### Setting the lattice parameter b of Si5Ge2C3 (Imm2) by adjusting the pressure

Here I determine the pressure at which Si5Ge2C3 (Imm2) reaches a lattice parameter b of 3.6017 Å, within 0.0030 Å, by calculation with LDA in the unnamed code. For the calculations, I am limited to 0, 1.5, 3 and 6 GPa.

I start at 3 GPa, which gives 3.5704 Å. With the value too low, I use the fact that pressure usually shortens the lattice parameters and pick 0 GPa next. This gives 3.6007 Å. I am now within the tolerance of the target and stop after two runs.